Which of 12 crystals of two elements has a maximum zone-centre phonon frequency without LO shift of 517.4 cm⁻¹, within 10.0 cm⁻¹? You calculate the maximum zone-centre phonon frequency without LO shift for one candidate at a time with PET-OMat-S in UPET. The table gives the mean atomic mass, already known, for every candidate.

```
candidate            mean atomic mass (u)
FeNi (CsCl type)                       57
CoCu (Cmme)                            61
Sn2C (antifluorite)                    83
BeCo (CsCl type)                       34
TiSi (Cmmm)                            38
RhPb (NiAs type)                      155
Co2Ni3 (Immm)                          59
Si5Sn3 (Pm)                            62
TaP (WC type)                         106
SrSi (Cmcm)                            58
CO2 (P6_222)                           15
IrSi (CsCl type)                      110
```

The choice follows a trend from earlier results for crystals of two elements. Where the mean atomic mass is higher, the maximum zone-centre phonon frequency without LO shift is mostly lower. You start with CO2, which gives 1209.3 cm⁻¹. Since the value exceeds the target, TaP comes next, with a higher mean atomic mass of 106 u. It gives 364.3 cm⁻¹. A straight line through the last two results puts the target at a mean atomic mass of about 90 u. Of the candidates left, Sn2C comes nearest with 83 u, and it gives 118.4 cm⁻¹. Sn2C goes against the rule of thumb and takes the value further from the target. Clearly the mean atomic mass alone does not decide, and you carry on. To raise the value, you take BeCo, with a lower mean atomic mass (34 u), and obtain 522.3 cm⁻¹. That matches the target of 517.4 cm⁻¹, and the search ends after four runs.